Which share of F replaced by H gives Cs2LiGaF6 (P-3m1) an electronic permittivity of 2.276, within 0.050? Calculations with PBEsol in the unnamed code settle this. The workflow accepts only 0, 16.7, 66.7, 83.3 and 100 % as settings, so the answer has to come from this list.

The first run, at 100 %, gives 4.011. We begin at the edge of the range and get a value that is too high. This leaves one direction open, so we continue with 66.7 % and obtain 3.202.

A straight line through the last two runs reaches the target at about 29 %. The nearest available setting is 16.7 %, which gives 2.416. Fitting a straight line to the last two runs puts the target near 8 %. We take 0 %, the closest setting, which yields 2.291. This lies within the tolerance, so the search stops here after four runs.